Finding the pressure that gives CdCuS2 (P-4m2) a chosen density

The goal here is to find the pressure at which CdCuS2 (P-4m2) has a density of 4.70 g/cm³, within 0.02 g/cm³. We answer this with RPBE, using VASP. You may choose only among 0, 2, 4 and 6 GPa, since no other settings can be run.

At 0 GPa, the first run gives a value of 4.42 g/cm³. We know that pressure raises the density. With the current value too low, this points to 2 GPa as the next setting, which gives 4.57 g/cm³. A straight line through the last two runs reaches the target at about 3.7 GPa. The nearest available setting is 4 GPa, which gives 4.71 g/cm³. This meets the tolerance, and the search finishes.